Band gap among crystals that contain gallium

Out of 12 crystals that contain gallium, we want the one with a band gap of 3.1 eV, within 0.1 eV. Calculations use r2SCAN+D3(BJ)-ATM in the unnamed code and treat one candidate at a time. From earlier calculations we have the following values of volume per atom for the candidates.

| candidate | volume per atom (Å³) |
|---|---|
| AlGaIn4As6 (Cm) | 26.137 |
| Ga2SeS (Cm) | 23.236 |
| Sc2AlGaN4 (Cm) | 10.113 |
| ScAlGaInO6 (Cm) | 10.912 |
| NbGaO4 (P2/c) | 10.548 |
| LiGaO2 (R-3m) | 8.708 |
| Ga2SbP (I-42d) | 23.842 |
| ThGaSi (I-4m2) | 21.162 |
| Al2GaIn2Sb5 (R3m) | 31.176 |
| Ga2CuPSe2 (I-4m2) | 21.029 |
| Ga4SbAsP2 (I-4) | 22.524 |
| Al2Ga4As3P3 (P1) | 21.317 |

What we know from crystals that contain gallium is that a larger volume per atom tends to come with a smaller band gap. The choice of candidates follows from this.

1. Starting with Al2GaIn2Sb5, we find a band gap of 0.3 eV.
2. As the value falls short of the target, the next candidate is chosen with a smaller volume per atom. This is Ga2CuPSe2 (21.029 Å³), which yields 0.6 eV.
3. The result is below target, so LiGaO2, with a smaller volume per atom of 8.708 Å³, is next. It gives 4.9 eV.
4. The value exceeds the target. Next is ScAlGaInO6, with a larger volume per atom, namely 10.912 Å³. The calculation gives 3.1 eV.

We have found the crystal we were looking for, after four runs.